The task is to find the pressure that brings the volume per atom of In (I4/mmm) to 25.783 Å³, within 0.100 Å³. Each run is an r2SCAN calculation in VASP. Only the settings 0, 1, 2 and 4 GPa are open to us.

The first run, at 0 GPa, gives 26.340 Å³. So far the value is too high. We know that pressure lowers the volume per atom. The search therefore moves to 1 GPa. The result is 25.748 Å³. This meets the target within the tolerance. The search took two runs.